We want the density of Mg3Cu2Cl2O4 (I4/mmm) at 4.38 g/cm³, within 0.04 g/cm³. Calculations with PET-OMAD-S in UPET 0.3.1 tell us which pressure achieves this. The answer has to come from a fixed set of settings, because runs are possible only at 0, 3, 6 and 12 GPa.

The first run, at 0 GPa, gives 3.81 g/cm³. So far the result is too low. We know that pressure raises the density. This points us to 3 GPa, and the run there gives 4.26 g/cm³.

That brings us closer without reaching the target. We go further, to 6 GPa, which gives 4.38 g/cm³. The result matches 4.38 g/cm³ within the tolerance, which ends the search.